LiTl2Bi3Se6 (C2/m): biaxial strain in the (010) plane required for a specified volume per atom

This search looks for the biaxial strain in the (010) plane that brings the volume per atom of LiTl2Bi3Se6 (C2/m) to 28.442 Å³, to within 0.060 Å³, using PBE calculations in GPAW 26.7.0. The workflow accepts -1.5, -0.75, 0, +0.75 and +1.5 % as settings and no others.

A first calculation at 0 % gives 28.864 Å³. It is known that stretching a crystal usually gives it more volume. As the value so far is too high, -0.75 % is the appropriate next setting. It yields 28.567 Å³. The direction was right, the step too small. Continuing to -1.5 % gives 28.274 Å³. Between -1.5 % and -0.75 % the result passes the target of 28.442 Å³, but both values stay outside the tolerance and no further setting is available. The best result is 28.567 Å³, at -0.75 %. A straight line through the two results reaches the target at about -1.07 %.